The goal is a strain normal to the plane of 0.7 % for Al3In (Cu3Au type), within 0.2 %. We change the biaxial strain in the (111) plane and calculate the strain normal to the plane with PBE, using VASP 6.6.1. Pick the setting from this list: -1.5, -0.75, +0.75 and +1.5 %. Other values cannot be run.

The search starts at +1.5 %, with a result of −1.9 %. The current value is too low. Because a crystal that is stretched in a plane usually gets thinner across it, the next setting is +0.75 %. This run gives −1.0 %. A straight line through the last two runs reaches the target at about −0.67 %. The nearest available setting is −0.75 %. It gives 0.8 %. This lies within the tolerance. The search took three runs.